## Screening films with (11-20) faces for a set value of surface energy

This report tracks a search among 15 films with (11-20) faces for a surface energy of 2.55 J/m² within 0.10 J/m², using PET-OMat-S in UPET 0.3.1, one candidate per run.

Earlier calculations give the following mean nearest-neighbour distance for the candidates:

```
candidate,crystal structure,film,mean nearest-neighbour distance (Å)
TaAs(11-20),WC type,10.1 Å,2.607
In2SbP(11-20),R3m,4.4 Å,2.606
NbVC(11-20),P3m1,7.5 Å,2.034
LiFeN(11-20),P6_3mc,7.3 Å,1.863
TiMoN(11-20),P3m1,7.5 Å,2.022
Al2GaAs2P(11-20),P3m1,4.0 Å,2.371
Mg4Se3S(11-20),R3m,6.2 Å,2.488
ZnHgSe2(11-20),P3m1,4.2 Å,2.462
CuSi2P3(11-20),P3m1,7.5 Å,2.225
FeCoNi(11-20),P3m1,4.9 Å,2.382
MnFeSe2(11-20),P-3m1,3.8 Å,2.438
GaAlSb2(11-20),P3m1,11.0 Å,2.675
CuAg(11-20),P3m1,5.5 Å,2.544
YCuTe2(11-20),P3m1,4.3 Å,2.663
ZrTiN2(11-20),P-6m2,7.6 Å,2.076
```

Earlier results for films with (11-20) faces show that those with a larger mean nearest-neighbour distance mostly have a lower surface energy. This guides the choice. Run 1, TaAs(11-20): 1.75 J/m². The result is below the target, so the next candidate has a smaller mean nearest-neighbour distance. FeCoNi(11-20), at 2.382 Å, gives 2.36 J/m². A straight line through the last two results meets the target at a mean nearest-neighbour distance of about 2.312 Å, so we calculate Al2GaAs2P(11-20), the nearest remaining at 2.371 Å, and get 0.56 J/m². Contrary to the rule of thumb, Al2GaAs2P(11-20) moved the result away from the target. Mean nearest-neighbour distance alone does not decide it, and we go on. Since the value is too low, we pick TiMoN(11-20), whose mean nearest-neighbour distance is smaller at 2.022 Å. The result is 2.59 J/m². This is the crystal that was looked for, and the search ends.